**Searching crystals of space group I-4 for a chosen minimum direct gap**

Here the question is which of 11 crystals of space group I-4 reaches a minimum direct gap of 3.633 eV, within 0.080 eV. We answer it by calculating one candidate after another with PBE in CP2K.

Previous calculations fix the volume per atom of every candidate. The table below gathers these results.

```
candidate   volume per atom (Å³)
BaSrZrSnO6                14.566
ZrGeSn2O8                 11.480
Li2AlInSe4                25.468
Li2AlInS4                 21.796
SnO2                      24.324
ZnHgSiSe4                 27.060
ZrTiSn2O8                 11.579
AlGaCu2Te4                28.511
YTi2NbO8                  11.244
Li2AlInTe4                32.089
Zr2HfTiO8                 11.253
```

Earlier results indicate that, within crystals of space group I-4, the minimum direct gap is mostly smaller where the volume per atom is larger. This trend guides the selection. We begin with Li2AlInTe4 and obtain 1.724 eV. Too low, so we pick a crystal with a smaller volume per atom. The choice is BaSrZrSnO6, at 14.566 Å³, which gives 3.635 eV. With this result, the search has found the crystal it looks for.